### Searching films that contain silver for a target work function

We search 10 films that contain silver for one with a work function of 3.93 eV, within 0.02 eV, and calculate each candidate in turn with PBE in VASP.

The following table gives the mean nearest-neighbour distance of the candidates, taken from earlier calculations.

| candidate | crystal structure | film | mean nearest-neighbour distance (Å) |
|---|---|---|---|
| Ni2AgAu2(001) | – | 7 Å, Ni at the surface | 2.5575 |
| In4NiAg(100) | I422 | 13.6 Å | 2.7399 |
| Hf2Ag(100) | I4/mmm | 8.0 Å | 2.9693 |
| Fe2Ag3(001) | – | 10 Å, Fe at the surface | 2.7749 |
| CoAg(11-20) | R-3m | 9.5 Å | 2.5262 |
| In3Ag5Au2(100) | – | 12 Å, Au at the surface | 2.8376 |
| Al3Ag(111) | Cu3Au type | 14.1 Å | 2.8639 |
| InAgSn(11-20) | P3m1 | 6.8 Å | 2.8725 |
| CuAgAu2Sn2(100) | Immm | 8.1 Å | 2.7249 |
| In2Ag(101) | I4/mcm | 8.9 Å | 2.9162 |

The choice of candidates follows earlier results for films that contain silver, in which those with a larger mean nearest-neighbour distance mostly show a smaller work function.

1. The first candidate is CuAgAu2Sn2(100), and its work function comes out as 4.37 eV.
2. Since the value is too high, we try In2Ag(101), which has a larger mean nearest-neighbour distance (2.9162 Å). It gives 3.92 eV.

This crystal meets the target of 3.93 eV, so the search ends after two runs.